# The share of Cd replaced by Hg at which ZnCdSe2 (R3m) reaches a target lattice parameter a

For ZnCdSe2 (R3m), we search for the share of Cd replaced by Hg at which the lattice parameter a equals 4.2221 Å within 0.0010 Å. All runs use PBE in the unnamed code. The set of possible settings consists of 0, 25, 50, 75 and 100 % and nothing in between.

A first run at 25 % returns 4.2121 Å. That is too low, and one run does not show which way to go, so we try 75 %. It gives 4.2223 Å. The result meets the target 4.2221 Å within the tolerance, and we stop here after two runs.